The question was at which pressure the density of CdSnO2 (P2_1/m) reached 6.89 g/cm³, within 0.10 g/cm³. It was answered with PET-MAD-S 1.6+D3(BJ) calculations in UPET. Runs were available for 0, 3, 6, 9 and 12 GPa, and only for these.

The run at 0 GPa came first and yielded 6.54 g/cm³. The result up to this point was too low, and pressure raises the density. The search accordingly moved to 3 GPa, where the value was 6.90 g/cm³. The search ended here, since the result was within the tolerance.